Task: find the strain along [010] under uniaxial stress that brings the volume per atom of GdY3Cu2O8 (Amm2) to 12.061 Å³. The result may deviate by 0.010 Å³. We compute with PBEsol in the unnamed plane-wave code. Only the following settings can be computed: -2, -1, 0, +1 and +2 %.

The first run is at −2 %. It gives 12.036 Å³.

The value so far is too low. We know that stretching a crystal usually gives it more volume. The next setting is therefore −1 %. It gives 12.104 Å³. The target 12.061 Å³ lies between the results for −2 % and −1 %. No setting exists between these two. Neither result is within the tolerance. The best available is −2 %, giving 12.036 Å³. A line through both results meets the target at roughly −1.6 %.